Among 13 crystals that contain aluminium, we look for one with an effective electron mass within 0.03 mₑ of 0.19 mₑ. Calculations with PBE in CP2K are run for one candidate at a time.

For each candidate the minimum direct gap is already known from earlier calculations:

```
candidate   structure  minimum direct gap (eV)
Ba2Al4AsP3       P2_1                     1.14
Al2GaSb3        I-4m2                     0.59
YAlO3            Imma                     4.39
AlGa2P2N         Imm2                     0.36
La2YAl3O9        Cmmm                     3.41
LuAl3O6            R3                     4.98
Al4As3P          Amm2                     1.57
YScAl2O6        P-3m1                     4.16
ZnAl2O4        spinel                     3.84
AlAsO4            I-4                     4.20
Sc4AlGa3N8        P-4                     2.68
AlGaSe3            Cm                     0.85
AlGa2In2P5        R3m                     0.81
```

The choice is guided by earlier results for crystals that contain aluminium, in which a larger minimum direct gap mostly comes with a larger effective electron mass.

The search starts with ZnAl2O4, which gives 0.34 mₑ. Too high. A smaller minimum direct gap should help, so the next candidate is Sc4AlGa3N8, with a minimum direct gap of 2.68 eV. It gives 0.76 mₑ. For Sc4AlGa3N8, the value went the wrong way, contrary to the rule of thumb. The minimum direct gap clearly does not decide everything, and we go on. To bring the value down, we pick a crystal whose minimum direct gap is smaller: Al2GaSb3, at 0.59 eV. The result is 0.05 mₑ. From a straight line through the two latest results, we expect the target near a minimum direct gap of 1.00 eV. The nearest remaining candidate is Ba2Al4AsP3, with 1.14 eV, which gives 0.48 mₑ. The linear estimate from the last two results is a minimum direct gap of about 0.77 eV. Of the crystals left, AlGa2In2P5, at 0.81 eV, is nearest, and it gives 0.09 mₑ. A straight line through the last two results puts the target at a minimum direct gap of about 0.89 eV. Among the remaining candidates, AlGaSe3 comes nearest, with 0.85 eV, and gives 0.19 mₑ. This is the crystal we were looking for, so the search ends here.